The aim here is to find the biaxial strain in the (0001) plane at which MoP (WC type) attains a mean nearest-neighbour distance of 2.455 Å, to within 0.002 Å. The answer comes from calculations with r2SCAN, run in VASP 6.6.1. Calculations are available only at the following settings: 0, +1.2, +2.4 and +3.6 %.

An initial run is made at +3.6 %, and it gives 2.485 Å. It is well established that stretching a crystal usually moves its atoms apart. As the current result was too high, the setting +1.2 % was the sensible next choice, and it returned 2.464 Å. A straight line through the previous two results meets the target at approximately +0.2 %. Running at the nearest available setting, 0 %, gives 2.454 Å. The value is acceptably close to 2.455 Å, and no further runs are required.

The table below lists every run described above, in the order in which the runs were carried out.

```
strain (%)  mean nearest-neighbour distance (Å)
3.6                                       2.485
1.2                                       2.464
0                                         2.454
```